**The surface energy of films with (110) faces: a targeted search**

The target is a surface energy of 0.56 J/m², within 0.02 J/m², among 9 films with (110) faces. The surface energy is obtained for one candidate at a time from Stillinger-Weber calculations in LAMMPS.

For each candidate, the mean nearest-neighbour distance has been obtained in earlier calculations. These values are as follows.

```json
[
  {"candidate": "CdZnS2(110)", "crystal structure": "I-42d", "film": "7.9 Å", "mean nearest-neighbour distance (Å)": 2.40},
  {"candidate": "HgSe(110)", "crystal structure": "zinc blende", "film": "13.1 Å", "mean nearest-neighbour distance (Å)": 2.63},
  {"candidate": "Cd3SeS2(110)", "crystal structure": "Cmc2_1", "film": "6.3 Å", "mean nearest-neighbour distance (Å)": 2.54},
  {"candidate": "ZnTe(110)", "crystal structure": "zinc blende", "film": "17.1 Å", "mean nearest-neighbour distance (Å)": 2.64},
  {"candidate": "HgS(110)", "crystal structure": "zinc blende", "film": "8.4 Å", "mean nearest-neighbour distance (Å)": 2.54},
  {"candidate": "Cd2SeS(110)", "crystal structure": "I-42d", "film": "8.4 Å", "mean nearest-neighbour distance (Å)": 2.55},
  {"candidate": "ZnSe(110)", "crystal structure": "zinc blende", "film": "16.2 Å", "mean nearest-neighbour distance (Å)": 2.45},
  {"candidate": "CdTe(110)", "crystal structure": "zinc blende", "film": "9.4 Å", "mean nearest-neighbour distance (Å)": 2.82},
  {"candidate": "CdS(110)", "crystal structure": "zinc blende", "film": "18.7 Å", "mean nearest-neighbour distance (Å)": 2.53}
]
```

Among films with (110) faces, a larger mean nearest-neighbour distance has mostly gone with a lower surface energy in earlier results, and the search makes use of this. The first candidate is CdZnS2(110), whose surface energy comes out as 1.03 J/m². Since the value is too high, a candidate with a larger mean nearest-neighbour distance follows, namely ZnTe(110) with 2.64 Å. The calculation gives 0.72 J/m². The result lies above the target. Moving to a larger mean nearest-neighbour distance, the next candidate is CdTe(110), at 2.82 Å, and it gives 0.55 J/m². The search is complete, since this crystal meets the target, 0.56 J/m².